This section searches 16 crystals of space group I4/mmm for a linear thermal expansion coefficient at 300 K of 11.40 ×10⁻⁶/K within 0.90 ×10⁻⁶/K. Each candidate is calculated in turn with PET-OMAD-S in UPET. Previous calculations already determine the bulk modulus for every candidate, which the table summarises.

```json
[
  {"candidate": "VSi2", "bulk modulus (GPa)": 175.2},
  {"candidate": "CaRh2Si2", "bulk modulus (GPa)": 124.6},
  {"candidate": "TiMo2", "bulk modulus (GPa)": 191.0},
  {"candidate": "Zr2TiN3", "bulk modulus (GPa)": 238.0},
  {"candidate": "K2HgO2", "bulk modulus (GPa)": 30.8},
  {"candidate": "Na2HgO2", "bulk modulus (GPa)": 44.9},
  {"candidate": "LuNi2B2C", "bulk modulus (GPa)": 192.2},
  {"candidate": "Sc2AlIn5", "bulk modulus (GPa)": 72.6},
  {"candidate": "NbGa3", "bulk modulus (GPa)": 122.6},
  {"candidate": "Cs2HgO2", "bulk modulus (GPa)": 23.9},
  {"candidate": "LaCo2Si2", "bulk modulus (GPa)": 125.6},
  {"candidate": "Rb2HgO2", "bulk modulus (GPa)": 27.4},
  {"candidate": "InPd3", "bulk modulus (GPa)": 160.8},
  {"candidate": "HfTi2N3", "bulk modulus (GPa)": 248.8},
  {"candidate": "LuRu2Si2", "bulk modulus (GPa)": 159.0},
  {"candidate": "CaNi2P2", "bulk modulus (GPa)": 123.7}
]
```

Earlier results for crystals of space group I4/mmm show that those with a higher bulk modulus mostly have a smaller linear thermal expansion coefficient at 300 K. This guides the choice of candidates.

1. We begin with Cs2HgO2, which gives 28.20 ×10⁻⁶/K.
2. We continue with InPd3, whose bulk modulus is higher at 160.8 GPa, because the last result is too high. This yields 14.33 ×10⁻⁶/K.
3. From a linear estimate through the last two results, the target lies at a bulk modulus of about 189.7 GPa. The closest remaining crystal, TiMo2 (191.0 GPa), gives 6.27 ×10⁻⁶/K.
4. A straight line through the last two results puts the target at a bulk modulus of about 171.8 GPa. Of the remaining candidates, VSi2 comes closest, with 175.2 GPa, and gives 8.67 ×10⁻⁶/K.

None of the untried candidates has a bulk modulus between 160.8 GPa and 175.2 GPa, the range in which the results so far and the search rule place the wanted crystal. The search therefore ends after four runs without finding it. The closest value belongs to VSi2, at 8.67 ×10⁻⁶/K.